# MnFeNi6 (P4/mmm): density against biaxial strain in the (001) plane

The question is what biaxial strain in the (001) plane brings the density of MnFeNi6 (P4/mmm) to 8.62 g/cm³, give or take 0.01 g/cm³. It is settled by PET-OMat-S calculations in UPET. No setting other than -1.2, 0, +1.2 and +2.4 % can be run.

At −1.2 %, the first calculation gives 8.71 g/cm³. The value so far is too high. Since stretching a crystal usually lowers its density, the next setting is 0 %, on the side this points to. It gives 8.62 g/cm³. This lies close enough to the target of 8.62 g/cm³, and the search stops after two runs.